Among 12 crystals that contain tin, a crystal with a volume per atom of 26.369 Å³, within 0.600 Å³, is sought. The candidates are calculated individually with SevenNet-0 in SevenNet.

The table below gives the known mean atomic mass for every candidate.

<table>
<tr><th>candidate</th><th>structure</th><th>mean atomic mass (u)</th></tr>
<tr><td>HfTiSiSnO8</td><td>I-4m2</td><td>42</td></tr>
<tr><td>SiSn3</td><td>I-42d</td><td>96</td></tr>
<tr><td>ZrHfGeSnO8</td><td>I-4</td><td>49</td></tr>
<tr><td>BaAg2SnS4</td><td>I222</td><td>75</td></tr>
<tr><td>SiGeSn2O8</td><td>I-4</td><td>39</td></tr>
<tr><td>WSnO5</td><td>Pm</td><td>55</td></tr>
<tr><td>Sn2CO6</td><td>C222</td><td>38</td></tr>
<tr><td>Si4Ge6SnPb</td><td>Cm</td><td>73</td></tr>
<tr><td>CaAlSnBO6</td><td>R3</td><td>29</td></tr>
<tr><td>Ga2Cd3SnO8</td><td>Cm</td><td>52</td></tr>
<tr><td>Ba4ZrTi2SnO12</td><td>Pmm2</td><td>52</td></tr>
<tr><td>SnSiO4</td><td>P-3m1</td><td>35</td></tr>
</table>

For crystals that contain tin, previous results indicate that the volume per atom is mostly larger where the mean atomic mass is higher. The choice of candidates is guided accordingly. The first candidate is SiGeSn2O8, with a volume per atom of 10.469 Å³. Since the value falls short of the target, the next candidate has a higher mean atomic mass. This is SiSn3 (96 u), which yields 25.854 Å³. Since the value is sufficiently close to the target of 26.369 Å³, this is the crystal that was being looked for. The search required two runs.